For BiSbTe2Se (single layer), the strain along a shortest lattice vector under uniaxial stress is sought at which the electron affinity comes to 4.150 eV, within 0.020 eV. Each run is a calculation with r2SCAN in VASP. The structures used here are those obtained from a previous relaxation with PBEsol. The set of settings at which calculations were possible is limited to -3, -1.5, 0, +1.5 and +3 %.

The starting point is 0 %, for which the calculation returns 4.301 eV. The result exceeds the target, but one run alone does not show which way to move. A second run at -1.5 % gives 4.210 eV. A linear estimate from the last two runs places the target near -2.5 %. The closest setting that can be used is -3 %, and there the value is 4.153 eV. Since this agrees with the target of 4.150 eV to within the tolerance, the search concludes after three runs.